**Picking out one of the crystals that contain gallium by its band gap**

The task: find, among 13 crystals that contain gallium, a crystal whose band gap is 1.93 eV, within 0.20 eV. Each candidate gets its own HSE06 calculation in the unnamed plane-wave code. The structures come from an earlier relaxation with LDA. We already know the mean atomic mass of every candidate, as the table shows.

| candidate | structure | mean atomic mass (u) |
|---|---|---|
| GaCuO2 | P3m1 | 41.3 |
| ScAlGaInO6 | Cm | 35.2 |
| AlGa3SbP3 | Pmm2 | 56.4 |
| GaInSb2 | R3m | 107.0 |
| GaCuTeSe | I2_12_12_1 | 85.0 |
| AlGa4In3P8 | R3m | 56.1 |
| ScAlGa2O6 | Cm | 30.7 |
| Al2GaP3 | P3m1 | 36.1 |
| AlGa4In3Sb8 | R3m | 101.5 |
| ScAlGaInO6 | R3 | 35.2 |
| ScGaO3 | R-3 | 32.5 |
| Ga2O3 | C2/m | 37.5 |
| AlGa4In3As8 | R3m | 78.1 |

Among crystals that contain gallium, a higher mean atomic mass mostly goes with a smaller band gap, according to earlier results. This guides our next pick. The first candidate is ScAlGaInO6 (Cm). It gives 4.27 eV. The value is too high. Next comes AlGa3SbP3, whose mean atomic mass of 56.4 u is higher, and it gives 1.47 eV. A straight line through the last two results puts the target at a mean atomic mass of about 52.9 u. Of the candidates left, AlGa4In3P8 comes nearest (56.1 u), and it gives 1.96 eV. The result lies within the tolerance of the target, which makes this the crystal we seek.